Crystals that contain indium screened by band gap

Aim: to find which of 8 crystals that contain indium has a band gap of 0.842 eV, within 0.030 eV. The band gap is calculated with LDA in VASP 6.6.1, one candidate at a time.

Known mean atomic mass of the candidates:

```
candidate          mean atomic mass (u)
CaIn2 (P6_3/mmc)                   89.9
InPd6Pb (P4/mmm)                  120.1
GaIn5As2P4 (Pm)                    76.5
Rb2In2Br3F3 (R3m)                  69.7
InS (C2/m)                         73.4
In3Pd12Pb (Im-3m)                 114.3
La2Al3In (Pmm2)                    78.9
YSc2InN4 (P4/mmm)                  43.7
```

Earlier work on crystals that contain indium shows that a higher mean atomic mass is mostly found together with a smaller band gap, and this is used to direct the search.

1. The first candidate is La2Al3In, and its band gap comes out at 0.000 eV.
2. Too low. Moving to a lower mean atomic mass, the search takes Rb2In2Br3F3, whose mean atomic mass is 69.7 u, and obtains 2.236 eV.
3. The last two results, taken on a straight line, point to a mean atomic mass of about 75.4 u. The next candidate is therefore GaIn5As2P4 (76.5 u), giving 0.203 eV.
4. Joining the two latest results by a straight line places the target near a mean atomic mass of 74.4 u. InS, with 73.4 u, is the nearest remaining candidate and yields 0.566 eV.

No crystal was found to meet the target of 0.842 eV. According to the rule governing the search and the values obtained so far, the required mean atomic mass lies between 69.7 u and 73.4 u, and none of the untried candidates lies within that span. Closest recorded value: 0.566 eV, for InS.